At which biaxial strain in the (11-20) plane does the mean nearest-neighbour distance of Ti2Nb3N5 (R-3m) reach 2.151 Å, within 0.002 Å? Calculations with PBE in the unnamed plane-wave code answer this. The settings available for runs are -1, -0.5, 0, +0.5 and +1 %, and no others.

The search begins with a run at 0 %, which gives 2.158 Å. The value so far is too high. We know that stretching a crystal usually moves its atoms apart. This points to -1 % as the next setting. It gives 2.136 Å.

A linear estimate from the last two runs points to about -0.32 %. We run at -0.5 %, the closest setting available. The result is 2.147 Å. The target of 2.151 Å lies between the results for -0.5 % and 0 %. Neither result is within the tolerance. The closer one is -0.5 %, with 2.147 Å. A straight line between the two results reaches the target at about -0.32 %.

The table below lists all runs in the order they were made.

```
strain (%),mean nearest-neighbour distance (Å)
0,2.158
-1,2.136
-0.5,2.147
```